Tuning the density of TiTaNbN3 (Imm2) by strain along [010] under uniaxial stress

This study addressed the strain along [010] under uniaxial stress required for a density of 9.734 g/cm³ in TiTaNbN3 (Imm2), within 0.006 g/cm³. The density was calculated with PET-MAD-S 1.6 using UPET 0.3.1. Only the settings -0.5, 0, +0.5 and +1 % were available for the calculations.

The search began at 0 %, which gave 9.777 g/cm³. The next step followed from the fact that stretching a crystal usually lowers its density. Given that the value so far was too high, +1 % was evaluated and produced 9.715 g/cm³. A linear estimate based on the last two runs gave about +0.69 %, and the next calculation was made at the nearest setting, +0.5 %. It gave 9.746 g/cm³. The results for +0.5 % and +1 %, adjacent among the available settings, enclosed the target of 9.734 g/cm³, but both missed the tolerance. With 9.746 g/cm³, +0.5 % was the closer of the two. A linear estimate between them located the target near +0.69 %.